Search over strain along [001] under uniaxial stress for a given band gap of Al2GaInN4 (P-42m)

For Al2GaInN4 (P-42m), we look for the strain along [001] under uniaxial stress at which the band gap equals 1.95 eV within a tolerance of 0.01 eV. The answer is found by running LDA calculations in CP2K at several settings. The calculations start from crystal structures that had previously been relaxed with PBEsol. Runs can be carried out at -1.6, -0.8, 0, +0.8 and +1.6 % and at no other settings.

The first run, at 0 %, gives 1.98 eV. The result is too high, but one run cannot show which way the setting should change, so the next calculation is done at -1.6 %. It gives 2.03 eV.

According to a linear estimate based on the last two runs, the target is reached at about +0.96 %. The nearest available setting is +0.8 %, where the result is 1.95 eV. At +0.8 % the calculation gives 1.95 eV, close enough to 1.95 eV, and the search ends after three runs.